This section determines, by calculation with PBE+D3(BJ) in VASP, the biaxial strain in the (0001) plane that gives MoSeS (P6_3mc) a minimum direct gap of 1.51 eV to within 0.01 eV. At settings other than 0, +0.8, +1.6 and +2.4 %, no runs could be done.

The first run, at +2.4 %, gives 1.36 eV. The value from the first run is too low, and that run used the extreme setting. Accordingly, the search continues on the one remaining side with +0.8 %, which gives 1.51 eV. This lies within the tolerance, and the search ends after two runs.